AlFe2B2 (Cmmm): setting the density of states near the Fermi level by thickness of a film with (100) faces

We look for the thickness of a film with (100) faces that brings the density of states near the Fermi level of AlFe2B2 (Cmmm) to 0.683 states/eV per atom (tolerance 0.010 states/eV per atom), calculating with PBEsol in VASP 6.6.1. Settings available for runs: 4.3, 5.8, 7.2 and 8.7 Å. Intermediate values are not covered.

We start at 5.8 Å and obtain 0.791 states/eV per atom. Too high, but one run alone gives no direction. A second run at 8.7 Å gives 0.664 states/eV per atom.

Between 5.8 Å and 8.7 Å lies the target, so we run at 7.2 Å, which gives 0.690 states/eV per atom. With this result inside the tolerance, the search is complete.